For Cd4Te2SeS (R3m), we look for the thickness of a film with (11-20) faces at which the electron affinity comes to 3.98 eV, allowing a deviation of 0.03 eV. Each run uses r2SCAN in VASP 6.6.1. Calculations are available only at the following settings: 4.4, 6.6, 8.8 and 11 Å.

The first run, at 4.4 Å, gives 3.47 eV. Our first choice was an extreme setting, and it produced a value that is too low. Only one side of the range is left to search. Running 8.8 Å gives 4.00 eV. This is within the tolerance, so the search ends.